Finding the biaxial strain in the (0001) plane at which RbLaAsCl (R3m) reached the band gap we wanted

What we set out to find was the biaxial strain in the (0001) plane that brought the band gap of RbLaAsCl (R3m) to 2.650 eV within 0.007 eV, using HSE06@PBE calculations in GPAW 26.7.0. All the crystal structures had been relaxed beforehand with PBEsol, and those were the structures the calculations used. Only the settings -1, -0.5, 0, +0.5 and +1 % are admissible for the calculations.

The first run, at 0 %, gave 2.614 eV. Since the result was too low and one run said nothing about the direction, the next run went at −1 %. It came out at 2.543 eV. We drew a straight line through the last two points, which hit the target near +0.51 %. We ran at +0.5 %, the closest setting we had, and got 2.648 eV. That was within the tolerance, so we stopped there.